At which biaxial strain in its plane does the work function of VSnSe4 (single layer) reach 5.526 eV, within 0.010 eV? To answer this, we ran PBEsol calculations in VASP 6.6.1. We only have calculations at -1.6, -0.8, 0, +0.8 and +1.6 %, so those are the settings to choose from.

A first calculation at -1.6 % comes out at 5.299 eV.

At the end of the range, the first run gave a value that is too low. That leaves settings on one side only. Next is -0.8 %, which gives 5.357 eV.

A linear estimate from the last two runs points to about +1.53 %. We use +1.6 %, the closest setting available, and get 5.521 eV.

This lands within the tolerance around the target of 5.526 eV, so no further runs are needed.